Search for the strain along [010] under uniaxial stress that brings the mean nearest-neighbour distance of CsSrBr3 (Pnma) to 3.1082 Å, within 0.0009 Å. The values are calculated with PET-OMAD-S in UPET. The set of possible settings is fixed. It consists of -2.25, -1.5, -0.75 and 0 %.

The search begins at 0 %, with a result of 3.1152 Å. Because stretching a crystal usually moves its atoms apart and the current value is too high, the next setting to try is -0.75 %. This yields 3.1081 Å. The result is close enough to the target 3.1082 Å. No further run is needed. Interpolation between the runs puts exactly 3.1082 Å at about -0.739 %.